Tuning the band gap of Zn2SeS (R3m) by pressure

The aim was to find the pressure at which the band gap of Zn2SeS (R3m) came to 1.66 eV, within 0.01 eV. The runs used PBE+D3 in VASP. The structures used here had first been relaxed with PBEsol. Only a fixed set of settings was available for the simulations: 0, 1, 2 and 3 GPa.

At 3 GPa, the starting point, the result was 1.70 eV. Since the first run, at one end of the settings, had landed too high, the remaining candidates all lay on one side of it. The calculation at 1 GPa followed and returned 1.60 eV. A straight line through the last two runs reached the target at about 2.2 GPa. The nearest available setting was 2 GPa, which gave 1.65 eV. This matched 1.66 eV closely enough, and the search was complete.